At which biaxial strain in the (001) plane does the strain normal to the plane of TiSnPb2O6 (P4mm) come to 4.055 %, within 0.300 %? We answer this with PBEsol calculations in the unnamed plane-wave code. The settings we can compute are limited to -2, -1, +1 and +2 %.

The first run, at +2 %, gives −2.150 %. So far the result is too low. We know that a crystal that is stretched in a plane usually gets thinner across it, and that points the search toward −1 %. The run with −1 % gave 1.578 %. The linear estimate from the last two runs is about −3.0 %. The nearest setting we can use is −2 %, and it gives 4.173 %. With that, the result is within the tolerance and the search is done.